The aim is to find, among 9 crystals of three elements, one with a band gap of 8.889 eV, within 0.300 eV. We calculate the band gap for one candidate at a time with DD-RSH-CAM in VASP 6.6.1. These calculations start from structures that were relaxed with HSE06+D3 beforehand. The candidates and their known values of mean atomic mass are listed below.

```
candidate        mean atomic mass (u)
NbGaF8 (Cmmm)                      31
AsOF (Cc)                          37
PNF2 (Cmc2_1)                      21
AsNF2 (Cmc2_1)                     32
ScNbF8 (Amm2)                      29
Sb5As3Se12 (Pm)                    89
MgAsSe3 (R-3)                      67
ZnH6C2 (P2_1/c)                    11
MoH3F3 (R3m)                       22
```

Earlier results for crystals of three elements show that those with a higher mean atomic mass mostly have a smaller band gap. This helps decide which candidate to try next.

1. Starting with PNF2, we get 10.671 eV.
2. Since that is too high, we pick AsNF2, whose mean atomic mass is higher at 32 u. Its result is 7.720 eV.
3. From the last two results, a straight line suggests a mean atomic mass of roughly 28 u. We try ScNbF8 (29 u), the nearest remaining, and get 9.466 eV.
4. Too high. We move to a higher mean atomic mass and try NbGaF8 (31 u), which gives 9.018 eV.

This crystal is the one we were after, and the search ends.